### Screening crystals that contain tellurium by effective electron mass

Among 16 crystals that contain tellurium, we look for one whose effective electron mass is 0.413 mₑ, to within 0.020 mₑ. Each candidate is calculated in turn with r2SCAN, using GPAW. A word on the structures: they were relaxed with PBEsol before the calculations reported here.

Previous calculations provide the band gap for all candidates. They are shown in the table that follows.

| candidate | band gap (eV) |
|---|---|
| Zn2TeS (P3m1) | 0.766 |
| Mg3Zn2CdTe6 (P3m1) | 1.691 |
| Cs2TeBr5Cl (I4mm) | 2.204 |
| In2HgTe4 (I-4) | 0.973 |
| Cs2TeBr6 (Fm-3m) | 2.144 |
| Mg4TeSeS2 (P3m1) | 2.057 |
| Al2HgTe4 (I-4) | 1.507 |
| Cu3TeS3Cl (R3m) | 0.892 |
| ZnCd3Te2Se2 (Pm) | 0.912 |
| HgCdTe2 (P3m1) | 0.337 |
| MgZn2Te3 (P3m1) | 1.960 |
| Cs2HgTe2 (Pbam) | 2.170 |
| MgCd2Te3 (P3m1) | 1.661 |
| CsYTe2 (R-3m) | 1.533 |
| MgHg2Te3 (P3m1) | 0.361 |
| Sr2PtTeO6 (C2/m) | 2.481 |

In earlier results for crystals that contain tellurium, the crystals whose band gap is larger mostly have an effective electron mass that is larger. This trend guides the choice. We begin with Al2HgTe4 and obtain 0.283 mₑ. This is too low, so the next candidate should have a larger band gap: MgZn2Te3, with a band gap of 1.960 eV. It gives 0.136 mₑ. Against expectation, MgZn2Te3 ends up further from the target. The band gap is a guide, not a law, and the search continues. To bring the value up, we move to a larger band gap and take Sr2PtTeO6, at 2.481 eV. The calculation gives 0.846 mₑ. The two latest results, taken on a straight line, point to a band gap of roughly 2.163 eV. We choose Cs2HgTe2, whose band gap of 2.170 eV is the nearest remaining, and obtain 0.427 mₑ. This crystal satisfies the search, which ends here after four runs.